## Search among crystals that contain barium for a target maximum zone-centre phonon frequency without LO shift

Question: which of 16 crystals that contain barium has a maximum zone-centre phonon frequency without LO shift of 323 cm⁻¹, within 30 cm⁻¹? The maximum zone-centre phonon frequency without LO shift is calculated with PBE in GPAW 26.7.0, one candidate at a time. The table below gives the volume per atom of every candidate. These values come from earlier calculations.

| candidate | structure | volume per atom (Å³) |
|---|---|---|
| Ba2ZnSeO6 | Fm-3m | 13.2 |
| BaF2 | Pnma | 18.7 |
| BaPbPI | Pmm2 | 48.9 |
| Ba6SiGeI4 | Fdd2 | 45.3 |
| BaS | rock salt | 33.4 |
| BaI2 | Pnma | 44.4 |
| CsBa2PCl2 | P-6m2 | 38.1 |
| BaPbAsBr | Pmm2 | 48.1 |
| BaAg2Se2 | I4/mmm | 25.5 |
| BaC2 | I4/mmm | 23.3 |
| BaNaIn3P4 | P-43m | 29.8 |
| Ba2HfTiO6 | Fm-3m | 14.0 |
| BaSnO3 | cubic perovskite | 14.6 |
| Ba2TiPbO6 | P4/mmm | 14.6 |
| BaCd2TeC | P3m1 | 26.5 |
| Ba4TeSe3 | Pm-3m | 39.1 |

For crystals that contain barium, earlier results indicate that the maximum zone-centre phonon frequency without LO shift is mostly lower where the volume per atom is larger. The search uses this to decide which candidate to try. Starting with BaAg2Se2 gives a maximum zone-centre phonon frequency without LO shift of 154 cm⁻¹. Too low. Next is a crystal with a smaller volume per atom, BaF2 at 18.7 Å³. Result: 320 cm⁻¹. This crystal meets the target. Done.